The minimum direct gap of GaAlSb2 (P3m1) as a function of biaxial strain in the (10-10) plane, with a search for a target value

At which biaxial strain in the (10-10) plane does the minimum direct gap of GaAlSb2 (P3m1) reach 0.684 eV, within 0.005 eV? I answer this with r2SCAN calculations in VASP 6.6.1. The geometries used here had been relaxed with PBEsol in advance. The available settings are -1.5, -1, -0.5 and 0 %, and I have no runs between them.

At 0 %, the first result is 0.794 eV. At the extreme setting used first, the computed value is too high. The remaining settings lie on a single side, and -0.5 % is taken next. It gives 0.768 eV. The direction was right, the step too small. At -1 %, further on, I get 0.731 eV. Drawing a straight line through the last two results, I expect the target at about -1.64 %. At -1.5 %, the nearest setting, I get 0.686 eV. That is close enough to the target of 0.684 eV, and the search ends here.